Finding the pressure that gives Co3Pt (Cu3Au type) a chosen volume per atom

The task: find the pressure at which Co3Pt (Cu3Au type) has a volume per atom of 11.48 Å³, within 0.04 Å³. We calculate with PBEsol in VASP. We restrict the search to 0, 5, 10, 15 and 20 GPa, since these are the only settings at which a run is possible.

We begin at 0 GPa, which gives 11.71 Å³. The last value is too high, and pressure lowers the volume per atom. So we step to 10 GPa, where the calculation returns 11.27 Å³.

We fit a straight line to the last two runs and read off about 5.2 GPa. The run at 5 GPa, nearest to that, gives 11.48 Å³. This is within the tolerance, so the search stops here.